At what biaxial strain in the (001) plane is the mean nearest-neighbour distance of ZnCu2O4 (I4_1/a) equal to 1.872 Å, within 0.002 Å? We settle this with PET-MAD-S 1.6 calculations in UPET 0.3.1. Keep in mind that the runs are limited to -2.4, -1.2, 0, +1.2 and +2.4 %.

Starting at 0 %, we obtain 1.864 Å. We are too low at the moment. Recall that stretching a crystal usually moves its atoms apart. Following that, we try +1.2 % next, which gives 1.873 Å. This is within the tolerance, and no further runs are needed. Interpolated between the runs, the setting for exactly 1.872 Å comes out near +1.07 %.